This search looks for the biaxial strain in the (0001) plane that brings the in-plane stress of Y2AlNiO6 (R-3) to 4.02 GPa within 0.80 GPa. All runs use PBEsol in VASP. Runs are possible only at the following settings: -2, -1, +1 and +2 %.

At -1 %, the first result is -4.28 GPa. The value so far is too low. Because more stretching needs more tensile stress, the next run uses +1 %, which gives 4.09 GPa. That is close enough to 4.02 GPa, and the search stops after two runs.